Target: a mean nearest-neighbour distance of 2.6068 Å for CdSe (wurtzite), within 0.0010 Å. Calculations with bond-order in LAMMPS 22 Jul 2025 search over biaxial strain in the (11-20) plane. The search is limited to runs at -1.6, -0.8, 0, +0.8 and +1.6 %.

At 0 %, the result is 2.6175 Å.
So far the result is too high, and stretching a crystal usually moves its atoms apart. The search therefore moves to -1.6 %: 2.5972 Å.
The last two runs, joined by a straight line, point to about -0.84 %. -0.8 % is the closest available and gives 2.6074 Å.
The result lies within tolerance, and the search is complete after three runs.